The question was which of 12 crystals that contain selenium has a volume per atom of 31.669 Å³, within 0.300 Å³. The volume per atom had to be calculated with PET-OMAD-S in UPET for one candidate at a time. Each candidate's mean atomic mass, known in advance, is given below:

| candidate | structure | mean atomic mass (u) |
|---|---|---|
| Pb3Te2Se | P-3m1 | 159.30 |
| YVSe4 | I4_1/amd | 75.96 |
| GePbSeS | Pmc2_1 | 97.72 |
| Cd2SeS | Pmn2_1 | 83.96 |
| Sn4Se3S | P4/mmm | 92.98 |
| ZnCd4Se5 | Cm | 90.99 |
| Cd5Te2Se3 | R3m | 105.42 |
| In2HgSe4 | I-4 | 106.59 |
| Ge3SnSe4 | C2/m | 81.56 |
| SbAs3Te5Se | Cm | 106.35 |
| Ge4SeS7 | R3m | 49.49 |
| Zn3BeCd3Se7 | R3m | 78.23 |

To choose the next candidate, I relied on earlier results for crystals that contain selenium: those with a higher mean atomic mass mostly show a larger volume per atom.

Starting with Zn3BeCd3Se7, I obtained a volume per atom of 23.956 Å³. Since this falls short of the target, I turned to a crystal with a higher mean atomic mass, namely Pb3Te2Se (159.30 u), and obtained 31.725 Å³. This is the crystal I was looking for, so the search ends here.